We look for the share of Si replaced by Hf at which Si2GeSnO8 (Imm2) has a lattice parameter a of 6.42 Å. A difference of 0.03 Å is allowed. The runs use PBEsol in the unnamed plane-wave code. The available settings are 0, 25, 50, 75 and 100 %. Runs at any other setting are not possible.

The first setting is 75 %. It gives 6.59 Å. This is too high. One run does not show which way to go, so we try 25 %. It gives 6.31 Å. Fit a straight line to the last two points. It predicts the target at about 45 %. So we try 50 %, which gives 6.42 Å. The value matches 6.42 Å within the tolerance, and no further run is needed.